Among 10 crystals of space group I-4m2, we look for one with a band gap of 0.78 eV ± 0.05 eV. Candidates are calculated one by one with WC in FLEUR MaX-R8.1. The crystal structures had been relaxed with PBEsol before these calculations. The table lists the known mean atomic mass of every candidate.

<table>
<tr><th>candidate</th><th>mean atomic mass (u)</th></tr>
<tr><td>Al2BP3</td><td>26.28</td></tr>
<tr><td>CaGaCuP2</td><td>47.06</td></tr>
<tr><td>Ga2BP3</td><td>40.53</td></tr>
<tr><td>In2BP3</td><td>55.56</td></tr>
<tr><td>Al3As2P</td><td>43.63</td></tr>
<tr><td>GeSnO4</td><td>42.56</td></tr>
<tr><td>HfNiRuSi2</td><td>78.88</td></tr>
<tr><td>HfPtRuSi2</td><td>106.16</td></tr>
<tr><td>InGeBiTe4</td><td>129.55</td></tr>
<tr><td>AlGa2As3</td><td>65.20</td></tr>
</table>

Among crystals of space group I-4m2, a higher mean atomic mass has mostly gone with a smaller band gap in earlier results, and the search uses this.

For InGeBiTe4, the first candidate, the calculated band gap is 0.00 eV. This is too low, so the next candidate has a lower mean atomic mass: HfNiRuSi2, at 78.88 u. It gives 0.00 eV. The value is too low. Moving to a lower mean atomic mass, we take Al2BP3, whose mean atomic mass is 26.28 u, and obtain 0.74 eV. With this result, the crystal fits the target of 0.78 eV, and no further candidates are needed. The search took three runs.